The question here is which strain along [010] under uniaxial stress gives Mo4SeS7 (Cm) a volume per atom of 18.263 Å³, within 0.008 Å³. I calculated it with PET-MAD-S 1.6+D3(BJ) in UPET. I have 0, +0.5, +1 and +1.5 % to choose from when setting up runs, and nothing in between.

At 0 % the result is 18.207 Å³.

The result so far is too low. Since stretching a crystal usually gives it more volume, I moved to +1 %, which gives 18.314 Å³.

From a linear estimate over the last two runs, the target should be near +0.52 %. The nearest setting I can use is +0.5 %: 18.259 Å³.

That is within the tolerance, so the search ends here.